# Target substitution energy among chlorine-doped crystals

Target: substitution energy of 4.45 eV (tolerance 0.20 eV). Candidates: 13 chlorine-doped crystals. Method: SevenNet-0, SevenNet, one candidate per run. Earlier calculations give the following distance to the site's neighbours for each candidate.

<table>
<tr><th>candidate</th><th>crystal structure</th><th>defect</th><th>mean distance to neighbours (Å)</th></tr>
<tr><td>Li2Se</td><td>antifluorite</td><td>Cl-doped, cell of 48 atoms</td><td>2.778</td></tr>
<tr><td>Cs2ZnBr4</td><td>Pnma</td><td>Cl-doped, cell of 28 atoms</td><td>2.277</td></tr>
<tr><td>KNaTa2O6</td><td>P4/mmm</td><td>Cl-doped, cell of 40 atoms</td><td>2.458</td></tr>
<tr><td>Ba2ZrTiO6</td><td>Fm-3m</td><td>Cl-doped, cell of 40 atoms</td><td>2.404</td></tr>
<tr><td>HfGeSe</td><td>P4/nmm</td><td>Cl-doped, cell of 48 atoms</td><td>2.901</td></tr>
<tr><td>Mg3ZnO4</td><td>Pmm2</td><td>Cl-doped, cell of 32 atoms</td><td>2.364</td></tr>
<tr><td>ZnSiO3</td><td>C2/m</td><td>Cl-doped, cell of 30 atoms</td><td>2.345</td></tr>
<tr><td>Zn6SeS5</td><td>P3m1</td><td>Cl-doped, cell of 48 atoms</td><td>2.555</td></tr>
<tr><td>CdS</td><td>P6_3mc</td><td>Cl-doped, cell of 48 atoms</td><td>2.809</td></tr>
<tr><td>Mg4Zn3O7</td><td>C2/m</td><td>Cl-doped, cell of 42 atoms</td><td>2.384</td></tr>
<tr><td>BaZrO3</td><td>I4/mcm</td><td>Cl-doped, cell of 30 atoms</td><td>2.541</td></tr>
<tr><td>LuScAl2O6</td><td>P-3m1</td><td>Cl-doped, cell of 30 atoms</td><td>2.188</td></tr>
<tr><td>GaIn3O6</td><td>R3</td><td>Cl-doped, cell of 40 atoms</td><td>2.486</td></tr>
</table>

Among chlorine-doped crystals, a larger distance to the site's neighbours has mostly gone with a lower substitution energy in earlier results, and the search uses this.

1. First calculated: Cl-doped Li2Se, with a substitution energy of -0.25 eV.
2. The result falls short of the target. The next choice, Cl-doped Cs2ZnBr4, has a smaller distance to the site's neighbours of 2.277 Å and gives -0.32 eV.
3. The result for Cl-doped Cs2ZnBr4 moved away from the target, contrary to the rule of thumb. Distance to the site's neighbours is therefore not the only factor. Since the value is below the target, Cl-doped LuScAl2O6 is chosen for its smaller distance to the site's neighbours (2.188 Å). Result: 4.52 eV.

The crystal sought has been found, after three runs.